The question is which of 11 crystals of space group P-62m that contain oxygen has a band gap of 1.78 eV, within 0.10 eV. The band gap is calculated for one candidate at a time with PBE in VASP 6.6.1. For each candidate we already have the mean nearest-neighbour distance from earlier calculations:

```
candidate  mean nearest-neighbour distance (Å)
LiO                                     1.7813
Na4Te6CO                                2.4935
Ba2H3NO6                                1.3823
ZrO                                     2.1930
KO                                      2.1094
Li4Te6CO                                2.3884
NaO                                     1.9638
Sr2H3NO6                                1.3530
Ag4Te6CO                                2.4150
Na2OsO4                                 2.0442
TiO                                     2.0214
```

Earlier results show that, for crystals of space group P-62m that contain oxygen, those with a larger mean nearest-neighbour distance mostly have a smaller band gap. The choice of candidates follows this. The first candidate is ZrO, with a band gap of 0.00 eV. That falls short, so the next candidate is LiO, with a smaller mean nearest-neighbour distance of 1.7813 Å. Its result is 1.84 eV. This crystal matches the target within tolerance, which ends the search.